## Choosing the pressure at which Ba2TaBiO6 (R-3) attains a required volume per atom

At which pressure does the volume per atom of Ba2TaBiO6 (R-3) reach 15.2 Å³, to within 0.1 Å³? Calculations with r2SCAN in the unnamed code are used to find out. Runs are possible at 0, 5, 10, 15 and 20 GPa and at no other settings.

The first run, at 0 GPa, gives 15.8 Å³.

So far the result is too high. Given that pressure lowers the volume per atom, the setting on the side indicated is 10 GPa, and it yields 14.8 Å³.

From the last two runs, a linear estimate places the target near 6.0 GPa. The run at 5 GPa, the nearest available, yields 15.2 Å³.

The result falls within the tolerance, so no further runs are needed. In all, three runs were made.